Finding the pressure that gives NiSi3P4 (I-42m) a set minimum optical phonon frequency

For NiSi3P4 (I-42m), we search for the pressure that brings the minimum optical phonon frequency to 131 cm⁻¹. A result within 1 cm⁻¹ counts as a match. The method is PBE, and the program is VASP. The runs are limited to 0, 2, 4 and 6 GPa.

We start at 4 GPa. The result is 128 cm⁻¹.

This is too low. One run does not show which way to go. So we make a second run at 0 GPa. It gives 136 cm⁻¹.

Fitting a straight line to the last two runs, we expect the target at about 2.5 GPa. We run at 2 GPa, as close as we can get. The result is 132 cm⁻¹.

This result is within the tolerance. The search took three runs in total.

Every run from the steps above appears in the table below, with the first run at the top.

| pressure (GPa) | min. optical phonon at Γ (cm⁻¹) |
|---|---|
| 4 | 128 |
| 0 | 136 |
| 2 | 132 |